### On the biaxial strain in the (010) plane required for a prescribed density of BaTi2PbO6 (Pmm2)

This study seeks the biaxial strain in the (010) plane that brings the density of BaTi2PbO6 (Pmm2) to 7.11 g/cm³, within 0.02 g/cm³, by means of PBEsol calculations with VASP 6.6.1. Calculations could be carried out only at -1.6, -0.8, 0, +0.8 and +1.6 %.

A first calculation is made at 0 %, giving 7.04 g/cm³.

The current value is too low. As stretching a crystal usually lowers its density, the appropriate next setting is -0.8 %, for which the calculation returned 7.11 g/cm³.

This value lies within the tolerance, and the search therefore ends after two runs.